Goal: a volume per atom of 12.43 Å³ for Co3NiSi8 (Cmmm), within 0.02 Å³, by adjusting the biaxial strain in the (001) plane. Calculations: r2SCAN, GPAW 26.7.0. Runs are possible at -2.4, -1.6, -0.8 and 0 % and at no other settings.

First run: 0 %, result 12.68 Å³. The result so far is too high. Since stretching a crystal usually gives it more volume, I moved to -1.6 %, which gives 12.44 Å³. That is close enough to 12.43 Å³, so I ended the search here.